## Finding the share of Cd replaced by Hg at which ZnCd3Se2S2 (Pmm2) reaches a given mean nearest-neighbour distance

For ZnCd3Se2S2 (Pmm2), the mean nearest-neighbour distance depends on the share of Cd replaced by Hg. The aim is a mean nearest-neighbour distance of 2.4753 Å, within 0.0004 Å. We calculate it with PBEsol in VASP 6.6.1. The choice of setting is limited. A run can be made at 0, 33.3, 66.7, 83.3 and 100 % only.

A first calculation at 33.3 % yields 2.4704 Å. So far the value is too low. To learn which way to go, we calculate at 0 % as well. This gives 2.4678 Å. A straight line through the two latest results suggests about 96 %. Since 100 % is the nearest setting, we run there. It gives 2.4807 Å.

A straight line through the last two runs reaches the target at about 58 %. The nearest available setting is 66.7 %. It gives 2.4741 Å. The target is enclosed by the runs at 66.7 % and 100 %. We therefore try 83.3 %, between them, and obtain 2.4751 Å. This meets the target. At 83.3 %, the value is 2.4751 Å, close enough to 2.4753 Å. The search took five runs. If we interpolate between the runs, exactly 2.4753 Å corresponds to about 83.9 %.